The target is a minimum direct gap of 2.86 eV, within 0.08 eV, among 11 crystals of four elements. Calculations with PW91 in Quantum ESPRESSO were done for one candidate at a time. The geometries come from an earlier relaxation with PBE. The table below gives the mean atomic mass of every candidate, which was known beforehand.

| candidate | mean atomic mass (u) |
|---|---|
| MgZnSi2N4 (Pc) | 25.2 |
| Li2BiSbF12 (P-1) | 35.8 |
| Li2BiPF12 (P-1) | 30.1 |
| Sr2TiSnO6 (P4/mmm) | 43.8 |
| LaIn2BO6 (R32) | 47.5 |
| SrCaTi2O6 (Cmcm) | 31.9 |
| Y2Sc3In2N7 (Imm2) | 45.7 |
| Zn3TeSeS (P3m1) | 72.5 |
| Al5In2BN8 (P3m1) | 30.5 |
| Li2BiAsF12 (P-1) | 32.9 |
| Cs2GaAgCl6 (P-3m1) | 65.6 |

For crystals of four elements, earlier results suggest that a higher mean atomic mass usually goes with a smaller minimum direct gap. This trend helped to decide which candidate to try next. The first candidate is MgZnSi2N4, and its minimum direct gap comes out as 3.89 eV. The value is above the target, so the next candidate has a higher mean atomic mass. This is Sr2TiSnO6 (43.8 u), which gives 2.32 eV. A linear estimate based on the last two results suggests a mean atomic mass of about 37.4 u. Of the remaining crystals, Li2BiSbF12 (35.8 u) lies nearest to this, and its result is 2.88 eV. Since this is within the tolerance, the search ended here with the crystal that was being looked for, having needed three runs.